Among 8 crystals of space group I4_1/a that contain oxygen, the aim is to find one whose effective hole mass is 1.669 mₑ, within 0.080 mₑ. Each candidate is calculated in turn with PBEsol using Quantum ESPRESSO 7.5.

Earlier calculations give the minimum direct gap of each candidate, as listed below.

| candidate | minimum direct gap (eV) |
|---|---|
| SrMoO4 | 3.71 |
| Na2Si2O5 | 4.15 |
| NaReO4 | 3.66 |
| TlTcO4 | 2.22 |
| ZrSiO4 | 4.34 |
| MoPbO4 | 2.69 |
| SbAsO4 | 2.39 |
| ZrTiO4 | 3.32 |

In earlier results for crystals of space group I4_1/a that contain oxygen, minimum direct gap and effective hole mass have mostly risen together, a larger minimum direct gap going with a larger effective hole mass. This helps decide which candidate to try.

1. First, TlTcO4 is calculated. Its effective hole mass is 1.113 mₑ.
2. Since the value is too low, the search turns to a larger minimum direct gap, choosing SbAsO4 (2.39 eV). It gives 1.021 mₑ.
3. The result for SbAsO4 does not follow the rule of thumb and lies further from the target. Other factors besides the minimum direct gap play a part, and the search goes on. To bring the value up, a crystal with a larger minimum direct gap is chosen: ZrTiO4, at 3.32 eV. It gives 1.665 mₑ.

Since the value is within the tolerance, this crystal is the answer, and no further crystals need to be checked.